Calculations with GFN1-xTB in tblite were run for GeSn (Pm) to find the share of Ge replaced by P giving a lattice parameter a of 5.709 Å, within 0.020 Å. Runs could be carried out only at 0, 6.25, 12.5 and 25 %.

The search began with a run at 6.25 % and a result of 5.973 Å.

The value was above the target. Since a single run gave no direction, we tried 12.5 % next, which gave 5.938 Å.

That moved toward the target without reaching it, and we continued to 25 %, which gave 5.720 Å.

This was within the tolerance, and the search ended there.